# Matching a target minimum direct gap within crystals of space group Cmc2_1

The task is to find, among 8 crystals of space group Cmc2_1, one with a minimum direct gap of 1.061 eV, to within 0.070 eV. Each candidate needs its own HSE06@PBE calculation in GPAW. You start from structures that were already relaxed with PBEsol.

You start from the known mean atomic masses of the candidates, listed below.

| candidate | mean atomic mass (u) |
|---|---|
| Ga3P2N | 47.52 |
| In3P2N | 70.07 |
| Ba2CdAs2 | 107.38 |
| Ba2YInSe5 | 97.03 |
| B3P2N | 18.06 |
| Al3P2N | 26.15 |
| Al3As2P | 43.63 |
| Li2GeO3 | 22.42 |

Among crystals of space group Cmc2_1, those with a higher mean atomic mass mostly have a smaller minimum direct gap in earlier results, and this guides our choice.

For Ga3P2N, the first candidate, you obtain 2.660 eV. That is too high, so the next candidate has a higher mean atomic mass: In3P2N, with 70.07 u. It gives 1.042 eV. The value is close enough to 1.061 eV, so this crystal is the answer.